### Finding the biaxial strain in the (10-10) plane that gives LiNbO2 (P6_3/mmc) the wanted in-plane stress

We're searching for the biaxial strain in the (10-10) plane that gives LiNbO2 (P6_3/mmc) an in-plane stress of −8.201 GPa, plus or minus 0.700 GPa, by running PET-OMat-S+D3(BJ) in UPET at several settings. Runs exist for -2, -1, +1 and +2 %. Those are the only settings we can pick from.

We start at +2 % and get 6.271 GPa. The value so far is too high. We know that more stretching needs more tensile stress, so the next setting should lie on the side that corrects this. That points to −1 %, which gives −3.862 GPa. A straight line through the last two results hits the target at roughly −2.3 %. The nearest setting to that is −2 %, which gives −7.814 GPa. That is within the tolerance, so the search ends here, after three runs.